I look for a formation energy of -1.4087 eV/atom, within 0.0900 eV/atom, among 13 crystals of space group I4_1md. Each candidate is calculated separately with LDA in SIESTA. The mean nearest-neighbour distance of every candidate is already known from earlier calculations. I list them here.

\begin{tabular}{lr}
\hline
candidate & mean nearest-neighbour distance (Å) \\
\hline
IrRuO4 & 1.93 \\
NbP & 2.51 \\
NbS & 2.48 \\
WSiO4 & 1.79 \\
VSiO4 & 1.77 \\
HfVO4 & 1.92 \\
SnSiO4 & 1.80 \\
NbBi & 2.85 \\
AlIrO4 & 1.87 \\
TiSiO4 & 1.78 \\
SiGeO4 & 1.78 \\
HfSiO4 & 1.80 \\
HfTiO4 & 1.95 \\
\hline
\end{tabular}

I rely on a trend seen in earlier results for crystals of space group I4_1md: a larger mean nearest-neighbour distance usually means a higher formation energy. NbP comes first. It gives -1.1203 eV/atom. That is above the target. Next is HfTiO4, with a smaller mean nearest-neighbour distance of 1.95 Å. Result: -3.7354 eV/atom. Linear estimate: the target lies near a mean nearest-neighbour distance of 2.45 Å. The closest remaining candidate is NbS (2.48 Å), which gives -1.3540 eV/atom. This is the crystal I was looking for.